Runs with PBE in Quantum ESPRESSO are used to locate the pressure at which the band gap of AlInO3 (R3c) equals 2.493 eV, within 0.010 eV. Only the following settings are open for runs: 0, 5, 10 and 15 GPa.

Run 1, at 5 GPa, gives 2.398 eV.

Result too low, direction unknown from one point. Run at 0 GPa gives 2.289 eV.

A straight line through the last two runs reaches the target at about 9.4 GPa. Nearest available setting 10 GPa: 2.488 eV.

That meets the target 2.493 eV within tolerance. Search stopped after three runs.